It is to be found which of 15 crystals that contain oxygen reaches a maximum zone-centre phonon frequency without LO shift of 1415 cm⁻¹ to within 100 cm⁻¹. For this, HSE06+D3(BJ) calculations in the unnamed plane-wave code are run on one candidate at a time. For each candidate, the mean nearest-neighbour distance has been determined in earlier calculations. These values are collected in the table below.

```
candidate  structure  mean nearest-neighbour distance (Å)
CdHg3O4           Pm                                 2.03
H4C4NO          C2/c                                 1.11
H5C5N3O          P-1                                 1.14
PH2C8OF3         P-1                                 1.30
SiO2       CdI2 type                                 1.78
SeO2            Aea2                                 1.61
GeO2       CdI2 type                                 1.90
NiO2       CdI2 type                                 1.84
PH13C16O2        P-1                                 1.18
HfO2       CdI2 type                                 2.09
H10C15O2         P-1                                 1.15
TaO2       CdI2 type                                 2.06
H3C4O         P2_1/c                                 1.15
SO2             Aea2                                 1.43
H4C9N2O         C2/m                                 1.20
```

In choosing candidates, use is made of earlier results for crystals that contain oxygen, in which a lower maximum zone-centre phonon frequency without LO shift was mostly found where the mean nearest-neighbour distance was larger.

A first calculation was made for H4C4NO, giving 3329 cm⁻¹. Since the result was too high, SeO2 was chosen next for its larger mean nearest-neighbour distance of 1.61 Å. A value of 975 cm⁻¹ was obtained. A linear estimate from the last two results places the target near a mean nearest-neighbour distance of 1.52 Å. The closest remaining candidate is SO2, at 1.43 Å, for which 1377 cm⁻¹ was obtained. This is the crystal that was looked for, and no further candidates are examined. In total, three runs were required.